The strain along [010] under uniaxial stress is to be found at which TiTa2VC4 (C2/m) has a volume per atom of 10.253 Å³, within 0.010 Å³. Calculations are done with PBE in CP2K. Calculations are possible at -2.4, -1.2, 0, +1.2 and +2.4 % and at no other setting.

First, 0 % is tried, giving 10.397 Å³. The value so far is too high. Since stretching a crystal usually gives it more volume, -1.2 % was run next. It gave 10.328 Å³. A straight line through the last two runs reaches the target at about -2.5 %. The nearest available setting, -2.4 %, gives 10.260 Å³. The target of 10.253 Å³ is met within the tolerance. The search is complete after three runs.